### Finding a target elastic constant C11 among crystals of space group P-3m1

We search among 12 crystals of space group P-3m1 for one whose elastic constant C11 equals 369.68 GPa to within 10.00 GPa. Each candidate is calculated in turn, using PET-OMAD-S in UPET 0.3.1. Earlier calculations give the mean nearest-neighbour distance of each candidate, and these values are listed in the table below.

```
candidate   mean nearest-neighbour distance (Å)
Cs2AlCuCl6                                2.598
AgPt                                      2.762
CdPb2Te3                                  3.113
Lu2ScZn9                                  2.845
Al3Cu                                     2.647
K2W3O9                                    2.049
LaIn2N3                                   2.388
ZrHf2C3                                   2.310
Cd3TeSe2                                  2.852
ZnPb2Te3                                  3.036
HfTaAlC                                   2.365
HgPb2Te3                                  3.122
```

In earlier results for crystals of space group P-3m1, a larger mean nearest-neighbour distance has mostly been accompanied by a lower elastic constant C11. We use this trend to decide which of the candidates to examine. Taking ZnPb2Te3 first, we obtain 55.13 GPa. The result falls short of the target. We therefore choose HfTaAlC, with its smaller mean nearest-neighbour distance of 2.365 Å, and the calculation gives 276.42 GPa. From the last two points, a straight line reaches the target at a mean nearest-neighbour distance of about 2.082 Å. We therefore calculate K2W3O9, whose mean nearest-neighbour distance of 2.049 Å is closest, and obtain 376.06 GPa. Because this result meets the target of 369.68 GPa within the tolerance, this crystal is the one the search was after.